For W2Se3S (single layer), we look for the strain along a shortest lattice vector under uniaxial stress giving a minimum direct gap of 1.495 eV, accepting results within 0.007 eV. The calculations use PBE in GPAW 26.7.0. Only the settings 0, +1, +2 and +3 % are available for runs in this workflow.

At +1 %, the initial run yields 1.539 eV. Too high. A single run cannot indicate the direction of change, so we try 0 % next, which gives 1.581 eV.

A linear estimate from the last two results puts the target at roughly +2.0 %, so the next run is at +2 %. It gives 1.493 eV. As this falls within the tolerance, the search is complete after three runs.